For RuGe (P2_13), the goal is a density of 10.8 g/cm³ within 0.1 g/cm³, and the pressure that gives it is sought through LDA calculations in Quantum ESPRESSO. Runs are possible at 0, 2, 4 and 8 GPa only, so the answer has to be one of these settings.

The search begins at 4 GPa, with a result of 10.6 g/cm³. It is known that pressure raises the density. With the current value too low, this points to 8 GPa, and the result there is 10.8 g/cm³. Here the target of 10.8 g/cm³ is met within the tolerance, after two runs in total.